Biaxial strain in the (001) plane required for a specified band gap in CdTe (zinc blende)

Objective: find the biaxial strain in the (001) plane at which the band gap of CdTe (zinc blende) reaches 1.238 eV, within 0.010 eV. Method: G0W0@PBE calculations in VASP. The crystal structures were relaxed beforehand with a different method, PBEsol. The set of permitted settings is 0, +1.2, +2.4 and +3.6 %. Runs outside this set are not possible.

Starting at 0 %, the calculation gives 1.431 eV. The extreme setting used first gave a value above the target, so the search continues on one side only, with +1.2 %. The result is 1.333 eV. From a straight line through the two latest results, the target falls at roughly +2.4 %. The closest available setting is +2.4 %. It yields 1.237 eV. The result meets the target of 1.238 eV within tolerance. The search ends after three runs.

For reference, the runs described above are tabulated here in chronological order.

| strain (%) | band gap (eV) |
|---|---|
| 0 | 1.431 |
| 1.2 | 1.333 |
| 2.4 | 1.237 |